The aim was a density of 9.58 g/cm³ for Cu (P6_3/mmc), to within 0.03 g/cm³, by adjusting the pressure. The calculations used PBEsol in the unnamed code. It should be said that the calculations are restricted to -2, -1, 0, 0.3, 0.7, 1.5, 3, 5, 7.5 and 10 GPa.

At 0 GPa, the calculation gives 9.33 g/cm³. Because pressure raises the density, and the current value is too low, the appropriate next step is 0.7 GPa. The run there gives 9.36 g/cm³. A straight line through the last two runs reaches the target at about 5.83 GPa. The nearest available setting is 5 GPa, which gave 9.59 g/cm³. The result is within the tolerance, which ends the search after three runs.

For completeness, the runs are listed here in the order in which they were done.

```
pressure (GPa)  density (g/cm³)
0                          9.33
0.7                        9.36
5                          9.59
```